# Finding the thickness of a film with (110) faces at which InSb (zinc blende) reaches the wanted electron affinity

This report tracks a search for the thickness of a film with (110) faces that brings the electron affinity of InSb (zinc blende) to 4.008 eV within 0.020 eV, using WC in GPAW. Relaxation of the structures was done earlier, with PBEsol. Runs are possible only at 4.6, 9.2, 13.8 and 18.4 Å.

The first run, at 9.2 Å, gives 3.696 eV.
Too low. One point gives no direction, so the second run is at 13.8 Å, giving 3.860 eV.
The step helped but fell short, so we go further, to 18.4 Å, which gives 4.006 eV.
The result meets the target of 4.008 eV within tolerance, and the search is complete.